Among 10 crystals of space group C2/m that contain platinum, we are looking for one whose formation energy is -0.32 eV/atom, to within 0.01 eV/atom. Each candidate is calculated in turn with PBE in the unnamed plane-wave code.

Earlier calculations give us a starting point: the volume per atom of each candidate, shown in the table below.

| candidate | volume per atom (Å³) |
|---|---|
| Fe2NiPt | 12.8 |
| Ni12PdPt2 | 12.1 |
| Ni5Pt | 11.8 |
| Ni3Pt | 12.2 |
| Fe4NiPtB6 | 8.4 |
| VCrPt4 | 14.6 |
| In2PdPt | 18.8 |
| Fe3Pt2 | 13.7 |
| Ni3Pt2 | 13.0 |
| NiCu2Pt | 12.7 |

We can use what earlier results tell us about crystals of space group C2/m that contain platinum. In these, the ones with a larger volume per atom mostly have a lower formation energy, and this steers the search.

First up is Fe3Pt2. Its formation energy is -0.10 eV/atom.

We are too high, which points to a crystal with a larger volume per atom. With 18.8 Å³, In2PdPt fits, and it gives -0.32 eV/atom.

This is the crystal we were looking for.